Task: find the strain along [110] under uniaxial stress at which the density of FePd6Pt (P4/mmm) reaches 12.852 g/cm³, within 0.007 g/cm³. Each run calculates the density with PBEsol in VASP. Runs are possible only at 0, +1.2, +2.4 and +3.6 %.

A first run at 0 % yields 12.906 g/cm³. The current value is too high. Since stretching a crystal usually lowers its density, the next run uses +2.4 %, which gives 12.807 g/cm³.

The linear estimate from the last two runs is about +1.3 %. The next run uses the nearest available setting, +1.2 %, and gives 12.854 g/cm³. With this result inside the tolerance, the search for 12.852 g/cm³ is complete.

The following table gives every run in order of execution.

```
strain (%),density (g/cm³)
0,12.906
2.4,12.807
1.2,12.854
```